The volume per atom of Ti2NbMo3 (Cmmm) as a function of biaxial strain in the (001) plane

For Ti2NbMo3 (Cmmm), which biaxial strain in the (001) plane brings the volume per atom to 16.487 Å³, give or take 0.040 Å³? We find out by running MACE-MPA-0 in MACE 0.3.16. Calculations can be done at -2.4, -1.2, 0, +1.2 and +2.4 % and at no other settings.

We start at 0 % and get 16.295 Å³.

So far the result is too low. We know that stretching a crystal usually gives it more volume. That points us to +2.4 %, and this run gives 16.663 Å³.

Drawing a straight line through the last two results, we expect the target at about +1.3 %. At +1.2 %, the nearest setting we can use, the result is 16.478 Å³.

That meets the target, so we stop after three runs.